### Solution: choosing one of the sheets that contain molybdenum by its ionisation energy

Problem: which of 9 sheets that contain molybdenum has an ionisation energy of 8.9 eV, within 0.1 eV? I calculate the ionisation energy with HSE06@PBE in GPAW, one candidate at a time. The structures used here had already been relaxed with PBE+D3(BJ).

Earlier calculations give the band gap of each candidate, as listed below.

```
candidate          form  band gap (eV)
WMo2Se2S4  single layer          2.294
W2MoSe2S4  single layer          2.325
MoTeS          4 layers          0.542
ZrMo2O8        2 layers          5.038
WMoO4          2 layers          1.757
W2MoS6     single layer          2.442
WMo2Se4S2  single layer          2.183
CdMoTeO6   single layer          4.630
WMo3S8     single layer          2.408
```

Among sheets that contain molybdenum, a larger band gap has mostly gone with a higher ionisation energy in earlier results, and this guides my choice. First I calculate WMo2Se2S4: 5.7 eV. Since that falls short, I pick ZrMo2O8, with the larger band gap of 5.038 eV. Its result is 10.0 eV. I draw a straight line through the last two results. It meets the target at a band gap near 4.336 eV, so I take CdMoTeO6, with 4.630 eV, and get 8.9 eV. The result is within the tolerance, so this is the crystal I wanted.